### Finding a crystal with a chosen minimum direct gap among crystals of space group Cm

Target: minimum direct gap of 0.44 eV ± 0.09 eV among 15 crystals of space group Cm. Candidates are calculated one by one with PBEsol+D3(BJ) in SIESTA 5.4.2.

Each candidate's mean atomic mass is known in advance, as follows:

\begin{tabular}{lr}
\hline
candidate & mean atomic mass (u) \\
\hline
Mg2ZnCdO4 & 36.30 \\
LuAlGa2O6 & 43.74 \\
Ga2SeS & 62.62 \\
Mg6Cd2SeS7 & 42.13 \\
Ga4SbAsP2 & 67.19 \\
Zn6Cd2SeS7 & 57.53 \\
AlGa2InO6 & 37.72 \\
AlIn4SbAs5P & 84.47 \\
Mg2ZnCdSe4 & 67.79 \\
AlGa6Sb2As5 & 75.96 \\
CdHg2S3 & 101.63 \\
In7As3P4 & 82.31 \\
In2SeS & 85.17 \\
AlGaInP3 & 50.74 \\
Zn2HgSeS2 & 79.07 \\
\hline
\end{tabular}

Among crystals of space group Cm, a higher mean atomic mass has mostly gone with a smaller minimum direct gap in earlier results. The search uses this to pick candidates.

The search starts at Ga2SeS, which gives a minimum direct gap of 1.15 eV. To bring the value down, Zn2HgSeS2 is chosen for its higher mean atomic mass (79.07 u). Result: 0.98 eV. Too high. In2SeS, whose mean atomic mass is 85.17 u, is higher in mean atomic mass and gives 0.52 eV. That is within the tolerance around the target of 0.44 eV, so this crystal is the answer. The search took three runs.